What biaxial strain in the (001) plane gives TaV2 (cubic Laves) the mean nearest-neighbour distance we want?

The question here is which biaxial strain in the (001) plane brings the mean nearest-neighbour distance of TaV2 (cubic Laves) to 2.6540 Å, within 0.0010 Å. We answer it with PBE calculations in the unnamed code. The choice is limited to the settings that can actually be calculated, namely 0, +1.2, +2.4 and +3.6 %.

At 0 %, the first calculation comes out at 2.6668 Å.

The opening run sat at one end of the range of settings, and its value was too high. With only one direction left to explore, we move to +2.4 %, which produces 2.6441 Å.

A straight line through the last two runs reaches the target at about +1.4 %. The nearest available setting is +1.2 %, which gives 2.6538 Å.

This meets the target of 2.6540 Å within the tolerance, so no further runs are needed. In all, the search took three runs.